Share of Te replaced by S as a means to set the electronic permittivity of SrTe (rock salt)

We determine, with PBEsol in VASP 6.6.1, the share of Te replaced by S at which SrTe (rock salt) attains an electronic permittivity of 5.3 to within 0.1. Calculations are available only at 0, 25, 50, 75 and 100 %.

The run at 0 % returns 6.2. The first run, at an extreme setting, gave a value too high, so only settings on one side remain. 25 % is next and gives 5.9. The last two results, joined by a straight line, meet the target near 75 %. At 75 %, the closest available setting, the value is 5.3. This is within tolerance, and the search ends.